Calculations with PET-OMAD-S, performed in UPET, are used to determine the biaxial strain in the (11-20) plane at which LiTaO3 (R3c) attains a strain normal to the plane of -0.71 %, to within 0.10 %. The set of settings at which calculations were possible is limited to -2.4, -1.2, +1.2 and +2.4 %.

A first run is made at -1.2 %, giving 0.68 %.

The value obtained so far is too high. Since a crystal that is stretched in a plane usually gets thinner across it, the next run uses +1.2 %, which gives -0.67 %. The search is thus complete after two runs: +1.2 % gives -0.67 %, which is within the tolerance.